To find a crystal with a surface energy of 1.352 J/m², within 0.040 J/m², among 8 films with (10-10) faces, the candidates are calculated successively with PET-OMat-S+D3(BJ) in UPET.

The table below lists the mean nearest-neighbour distance of each candidate, taken from earlier calculations.

| candidate | crystal structure | film | mean nearest-neighbour distance (Å) |
|---|---|---|---|
| Zn2SeS(10-10) | P6_3mc | 10.3 Å | 2.318 |
| Mg2Zn3SnSe3S3(10-10) | P31m | 6.0 Å | 2.397 |
| InCuO2(10-10) | R-3m | 5.7 Å | 1.874 |
| AlGa2In3N6(10-10) | P31m | 15.2 Å | 1.964 |
| AlInSe3(10-10) | R32 | 5.9 Å | 2.422 |
| BaLiBi(10-10) | P-62m | 7.3 Å | 3.179 |
| CdTe(10-10) | wurtzite | 12.1 Å | 2.791 |
| CdHgS2(10-10) | P6_3mc | 7.2 Å | 2.464 |

In earlier results for films with (10-10) faces, the mean nearest-neighbour distance and the surface energy mostly move in opposite directions, those with a larger mean nearest-neighbour distance having a lower surface energy. This serves as a guide to the choice. The first candidate is CdTe(10-10), for which the surface energy comes out as 0.326 J/m². This result is too low, so a crystal with a smaller mean nearest-neighbour distance is taken next: AlGa2In3N6(10-10), with a mean nearest-neighbour distance of 1.964 Å. It gives 1.473 J/m². Since the value exceeds the target, the next candidate should have a larger mean nearest-neighbour distance. The choice falls on Zn2SeS(10-10) (2.318 Å), which gives 0.676 J/m². On the basis of the results obtained so far and the criterion that guided the search, the desired crystal would be expected to have a mean nearest-neighbour distance between 1.964 Å and 2.318 Å. None of the remaining candidates falls within this interval, and the search therefore ends without a match. The closest result was that of AlGa2In3N6(10-10), at 1.473 J/m².